Search among crystals of 5 elements for a target band gap

A search was made among 13 crystals of 5 elements for a band gap of 5.386 eV, within 0.200 eV, with each candidate calculated in turn using HSE06@PBE in GPAW. The crystal structures had been relaxed beforehand with r2SCAN.

For all candidates, the mean atomic mass was available beforehand. The values are listed below.

```
candidate     structure  mean atomic mass (u)
KBe2BBr2O3          R32                    31
BaCaZrHfO6           Pm                    54
Cs2InAgClF5        I4mm                    62
AlInCdTe2S2          C2                    82
Mg2ZnHgTe3S        Pmm2                    91
Na2H3CO4F        P2_1/m                    13
ZnBeCdHgS4           Cm                    64
KNaLi6Pb2O8          P1                    36
BaZrHfPbO6         Pmmm                    71
BaCaGe2H4O8         I-4                    28
CdPb3Te2SeS          P1                   138
KLaZrHfO6           I-4                    54
Na4MgZnSi2O8         P1                    23
```

Among crystals of 5 elements, a higher mean atomic mass had been found mostly to go with a smaller band gap in earlier results. The search made use of this trend.

For Cs2InAgClF5, the first candidate, the calculated band gap was 3.713 eV.

To raise the result, a candidate with a lower mean atomic mass was selected, namely KNaLi6Pb2O8 (36 u). It gave 2.894 eV.

The outcome for KNaLi6Pb2O8 did not follow the rule of thumb, showing that the mean atomic mass was only a partial guide, and the search continued. Being too low, the result led to the choice of Na2H3CO4F, a crystal with a lower mean atomic mass of 13 u, which yielded 7.162 eV.

A linear estimate based on the last two results gave a mean atomic mass of about 23 u. The candidate Na4MgZnSi2O8, with 23 u, was closest and resulted in 5.384 eV.

The crystal was therefore the one sought, and the search concluded.